## How to screen crystals of four elements for a target effective hole mass

This search goes through 10 crystals of four elements to find one with an effective hole mass of 1.0 mₑ, within 0.1 mₑ. The effective hole mass is calculated with PBE in CP2K 2026.2, one candidate at a time.

Here is the band gap of every candidate, taken from earlier calculations:

\begin{tabular}{lrr}
\hline
candidate & structure & band gap (eV) \\
\hline
MgZnSiO4 & C2/m & 3.0 \\
Ca12As3PN4 & Pm & 1.0 \\
CsScHf2O6 & P4/mmm & 1.7 \\
RbKLa2Se4 & C2/m & 2.1 \\
AlIn2AsP2 & Cm & 0.8 \\
SiGeSn2O8 & Pmmm & 1.1 \\
Si2GeSnO8 & P-1 & 1.9 \\
ZrHfSiN4 & I2\_12\_12\_1 & 1.5 \\
SiGeSnS6 & P2 & 0.8 \\
AlInBN3 & P3m1 & 0.8 \\
\hline
\end{tabular}

Among crystals of four elements, those with a larger band gap have mostly shown a larger effective hole mass in earlier results. That rule guides the choice here.

Starting with Si2GeSnO8, the calculation yields 1.5 mₑ.

Because the result is too high, we choose ZrHfSiN4, whose band gap of 1.5 eV is smaller. Its result is 1.0 mₑ.

That value is close enough to the target of 1.0 mₑ, and this crystal is the one the search was after. It took two runs.